### A crystal with a chosen band gap, picked from crystals of space group Cm

Target: a band gap of 2.49 eV, within 0.10 eV. Candidates: 13 crystals of space group Cm. Each is calculated in turn with PBE in Quantum ESPRESSO. The crystal structures come from an earlier relaxation with PBEsol. Known mean atomic mass for each candidate:

| candidate | mean atomic mass (u) |
|---|---|
| W3Mo5N8 | 71 |
| Cd5PbTeSe2S3 | 96 |
| Ni8Si5Ge3 | 52 |
| Zr3Nb3CN5 | 53 |
| Hg10TeSe8S | 140 |
| MgPb3Se2S2 | 108 |
| Al6Sb3AsP2 | 55 |
| Sc2AlInN4 | 36 |
| Pt8Si5Ge3 | 120 |
| Y3Al3In2N8 | 43 |
| MgZnS2 | 38 |
| MgCd3Se2S2 | 73 |
| Al6SbAs3P2 | 48 |

For crystals of space group Cm, earlier results indicate that the band gap is mostly smaller where the mean atomic mass is higher. The search uses this to decide which candidate to try.

The first candidate is MgZnS2. Its band gap is 2.86 eV.

That is too high. So the next candidate has a higher mean atomic mass: Ni8Si5Ge3, with 52 u. It gives 0.00 eV.

A straight line through the last two points meets the target near a mean atomic mass of 40 u. Among those left, Y3Al3In2N8 is nearest with 43 u. Its result is 1.26 eV.

No match found. Going by the results so far and the search rule, the wanted crystal should have a mean atomic mass from 38 u to 43 u. No untried candidate has a mean atomic mass in this range. The closest result was 2.86 eV, for MgZnS2.